Using PBE in GPAW 26.7.0, we search for the biaxial strain in the (001) plane at which the mean nearest-neighbour distance of NbSi2 (I4/mmm) comes to 2.682 Å, allowing a deviation of 0.002 Å. The setting must come from the list -0.5, 0, +0.5 and +1 %, as these are the only values at which a run is possible.

A first calculation at 0 % returns 2.692 Å.
So far the value is too high. Given that stretching a crystal usually moves its atoms apart, the search turns to -0.5 %, where the calculation yields 2.681 Å.
After two runs, the setting -0.5 % yields 2.681 Å and so meets the target.